At which thickness of a film with (010) faces does the mean nearest-neighbour distance of TiAl (C2/m) reach 2.684 Å, within 0.003 Å? Calculations with PBEsol in the unnamed plane-wave code should answer this. The choice is limited to 4.4, 7.3, 10.2 and 13.2 Å. Settings in between can't be run.

The first run, at 4.4 Å, gives 2.640 Å. Too low on the first run, at the edge of the range. Only one direction is left to search. With 7.3 Å, the result is 2.670 Å.

That was the right way, though not far enough. A run further on, at 10.2 Å, gives 2.685 Å. This meets the target, and we stop.